### Search over pressure for a wanted minimum optical phonon frequency of TiCoSb (half-Heusler)

Runs with PET-OMAD-S in UPET 0.3.1 were made to find the pressure at which TiCoSb (half-Heusler) had a minimum optical phonon frequency of 243.95 cm⁻¹, within 1.00 cm⁻¹. The workflow allowed runs at 0, 2, 4 and 8 GPa and at no other settings.

At 0 GPa, the first run gave 231.68 cm⁻¹. The first run sat at one end of the range of settings and fell short of the target. With settings left on one side only, 4 GPa was chosen next. It gave 243.47 cm⁻¹. With the result within the tolerance around the target of 243.95 cm⁻¹, the search was complete after two runs.